Among 11 crystals that contain indium, we look for one with a band gap of 0.84 eV, within 0.06 eV. Each candidate is calculated in turn with PBE in Quantum ESPRESSO.

Each candidate's mean atomic mass is already available, as listed here.

| candidate | structure | mean atomic mass (u) |
|---|---|---|
| GaIn2Bi3 | P3m1 | 154.38 |
| AlGaIn2P4 | R3m | 56.28 |
| BaIn4Si3 | P4/mmm | 85.11 |
| In2Cd | antifluorite | 114.02 |
| AlInCu2Se4 | P-3m1 | 73.10 |
| AlIn4P5 | R3m | 64.11 |
| In4AsP3 | Cc | 78.39 |
| AlGa2InP4 | I-42m | 50.64 |
| Ga3InSb2N2 | R3m | 74.44 |
| AlInAs2N4 | P3m1 | 43.46 |
| Y2ScInO6 | R3 | 43.36 |

For crystals that contain indium, previous calculations show a trend: as the mean atomic mass rises, the band gap mostly falls. A higher mean atomic mass therefore suggests a smaller band gap. We begin with AlGa2InP4. Its band gap comes out as 1.40 eV. Too high. The next candidate should have a higher mean atomic mass, so we take AlInCu2Se4 (73.10 u). Its result is 0.49 eV. Based on a straight line through the last two values, the target lies at a mean atomic mass of approximately 64.46 u. The closest candidate not yet calculated is AlIn4P5, at 64.11 u, and its result is 0.77 eV. The last two results, joined by a straight line, reach the target at a mean atomic mass of about 61.86 u. Next comes AlGaIn2P4, the closest left at 56.28 u, which gives 0.81 eV. This result lies within the tolerance, which identifies the crystal being searched for.